Target minimum direct gap of HgZnTe2 (R3m) via control of thickness of a film with (11-20) faces

Objective: find the thickness of a film with (11-20) faces at which the minimum direct gap of HgZnTe2 (R3m) reaches 1.73 eV within 0.04 eV. Each run is a PBE calculation in GPAW. Runs are available only at the following settings: 4.5, 6.8, 9.1 and 11.3 Å.

First run: setting 9.1 Å, result 1.07 eV.

Result too low. To establish the direction, the next run is at 6.8 Å: 1.08 eV.

Moving further in the same direction, to 4.5 Å, gives 1.71 eV.

The tolerance is met. No further runs are made.